Using PBEsol in VASP, we calculate the in-plane stress of Co3NiC2 (Pm) at several values of the biaxial strain in the (001) plane until it reaches 4.0 GPa, within 0.8 GPa. Calculations are available only at -2.4, -1.2, +1.2 and +2.4 %, so the answer has to be chosen from among these settings.

The search opens with a run at -2.4 %, which gives -8.4 GPa.

The result up to now is too low. It is known that more stretching needs more tensile stress, so the setting should be changed in that sense, and we therefore try +1.2 %, obtaining 3.8 GPa.

The result agrees with 4.0 GPa to within the tolerance, and no further runs are needed.